## Data on CaTe (rock salt): lattice parameter a versus pressure

At which pressure does the lattice parameter a of CaTe (rock salt) come to 6.00 Å, within 0.01 Å? The question was answered with PBEsol calculations carried out in GPAW 26.7.0. Runs are available at 0, 2, 4, 6 and 8 GPa and at no other settings, which means the setting in question can only be one of these.

The first run, at 0 GPa, gives 6.30 Å. It is known that pressure usually shortens the lattice parameters. With the current value too high, this pointed the search toward 2 GPa, and the run there gave 6.20 Å. A straight line through the last two runs reaches the target at about 6.0 GPa, so the nearest available setting, 6 GPa, is taken next and gives 6.06 Å. A linear estimate from the last two results places the target near 7.7 GPa. The closest setting available is 8 GPa, where the value is 6.00 Å. This lies within the tolerance, so the search ends here after four runs.